Selecting from crystals of four elements by volume per atom

The aim is to find, among 12 crystals of four elements, a crystal whose volume per atom is 11.85 Å³ to within 0.40 Å³. The volume per atom was computed with PBEsol in VASP, one candidate at a time. The following table gives the known mean atomic mass of each candidate.

| candidate | structure | mean atomic mass (u) |
|---|---|---|
| Cd2Sn2Te3S | Pmmm | 109.6 |
| LaScPbO4 | I4mm | 65.0 |
| ScNbGe2Te2 | P4mm | 89.7 |
| SrCaPt2O6 | P-6m2 | 61.4 |
| VRuCN | P6_3mc | 44.5 |
| LaYTa2O8 | Cm | 59.8 |
| Ti2NbCN2 | I4mm | 38.1 |
| Sr2NbRuO6 | P4/mmm | 46.5 |
| Cd2SiSnO6 | R3 | 46.8 |
| In2NiSnO6 | P-6m2 | 50.3 |
| Hf2Ru3MoSi3 | Amm2 | 93.4 |
| Al4Ni2RhIr | Pmm2 | 65.1 |

Among crystals of four elements, a higher mean atomic mass mostly goes with a larger volume per atom, according to earlier results. This guides which candidate to try next.

Starting with SrCaPt2O6, we obtain a volume per atom of 13.47 Å³.

Since the result is too high, we moved to a lower mean atomic mass and calculated In2NiSnO6 (50.3 u), obtaining 12.34 Å³.

This is above the target, so we turned to Cd2SiSnO6, whose mean atomic mass of 46.8 u is lower. Its result is 11.68 Å³.

That matches the target of 11.85 Å³, so this is the crystal sought, found after three runs.